## Among films with (100) faces, one crystal with the wanted ionisation energy

The task is to find, among 8 films with (100) faces, one whose ionisation energy equals 7.188 eV to within 0.100 eV. Candidates are calculated one after another with PBEsol, using CP2K.

The following table gives the band gap for every candidate, taken from earlier calculations.

```
candidate        crystal structure    film  band gap (eV)
LaGaO3(100)                   Pnma   8.3 Å           2.59
ZrTiO4(100)                  I-4m2   3.9 Å           3.66
SnPbTeS(100)                  Pmmn   4.4 Å           0.87
Pb4TeSe2S(100)                C2/m  14.2 Å           1.00
NaLiGa2Te4(100)                I-4   6.8 Å           1.30
YSc4N5(100)                   C2/m   9.3 Å           0.59
Sc2GeTe4(100)                I-4m2   8.7 Å           0.48
HfO2(100)                   Pca2_1  10.5 Å           4.03
```

Earlier results for films with (100) faces show that those with a larger band gap mostly also have a higher ionisation energy, and this guides the choice among the candidates.

The search starts with NaLiGa2Te4(100), which gives 5.060 eV.

Since the value is too low, the next candidate should have a larger band gap. ZrTiO4(100), with 3.66 eV, gives 7.176 eV.

The search is complete: ZrTiO4(100) gives 7.176 eV, close enough to 7.188 eV. In total, two runs were needed.